# Adjusting the share of Hf replaced by Ti to reach a set volume per atom in Zr3Hf3N4 (Cm)

The share of Hf replaced by Ti at which the volume per atom of Zr3Hf3N4 (Cm) attains 14.4 Å³, within 0.1 Å³, was located by means of PET-OMat-S calculations in UPET. Runs are available at 0, 33.3, 66.7 and 100 % and at no other settings.

An initial calculation at 100 % returned 13.2 Å³.

The result at the limiting setting was too low, which left a single direction open for the search. The value obtained with 33.3 % was 13.9 Å³.

The last step moved in the right direction but not far enough, so the next calculation was made further on, at 0 %. It gave 14.4 Å³.

With this value inside the tolerance, the search was concluded.

The following table gathers every run mentioned in this section, arranged in the order in which each was made.

| share replaced (%) | volume per atom (Å³) |
|---|---|
| 100 | 13.2 |
| 33.3 | 13.9 |
| 0 | 14.4 |